**Pressure as a control on the density of Ga2Cd3Pt3 (Pmm2)**

We ask at which pressure the density of Ga2Cd3Pt3 (Pmm2) reaches 13.60 g/cm³, within 0.07 g/cm³, and answer with PBEsol calculations in VASP. We treat the settings as a discrete list: 0, 4, 8 and 16 GPa. A run at any value outside this list is not possible.

The first run, at 0 GPa, gives 13.08 g/cm³.

The value so far is too low. Since pressure raises the density, we move to 4 GPa, which gives 13.62 g/cm³. We are now within the tolerance, so no further run is needed. The search takes two runs in total.